Target for this search: a band gap of 4.3 eV, within 0.1 eV, among 13 crystals of space group C2/m. Candidates are calculated in turn with GLLB-SC in GPAW 26.7.0. The crystal structures used here had been relaxed beforehand with rev-vdW-DF2. Each candidate comes with a known mean atomic mass, listed here.

| candidate | mean atomic mass (u) |
|---|---|
| GeSnBi4Te8 | 146.3 |
| BaSn2PbF8 | 61.2 |
| CdSnI2Br2 | 107.5 |
| PtSn3Se8 | 98.6 |
| CdSnI4 | 123.1 |
| CdSnCl4 | 62.2 |
| ZnGeO2 | 42.5 |
| WMoTe3Se | 123.6 |
| SnPbCl4 | 78.0 |
| Sn2OF2 | 58.3 |
| CdSnBr4 | 91.8 |
| WMoTe4 | 131.7 |
| GeBiSbTe4 | 130.5 |

For crystals of space group C2/m, earlier results indicate that band gap mostly falls where mean atomic mass is higher. The search uses this to pick candidates.

1. The search begins with GeBiSbTe4, which gives 0.7 eV.
2. Since the result is too low, CdSnCl4 is chosen next for its lower mean atomic mass of 62.2 u, and it gives 4.5 eV.
3. Since the result is above the target, SnPbCl4 is chosen next for its higher mean atomic mass of 78.0 u. Its result is 4.3 eV.

Being within the tolerance, this crystal concludes the search.